At what pressure does the volume per atom of MgZn2SnO4 (P-42m) come to 14.136 Å³, within 0.060 Å³? The runs below, done with PBE in SIESTA 5.4.2, answer this. I should say that runs are possible at 0, 4, 8 and 12 GPa and at nothing in between.

I started at 8 GPa, which gave 13.272 Å³. Up to now the value is too low. It is known that pressure lowers the volume per atom. Following that, the search moves on to 4 GPa, where the result is 13.714 Å³.

Going by a straight line through the last two points, the target should be reached near 0.2 GPa. The nearest available setting, 0 GPa, gave 14.175 Å³. That meets the target within the tolerance, so there was no need to go further. In all, the search used three runs.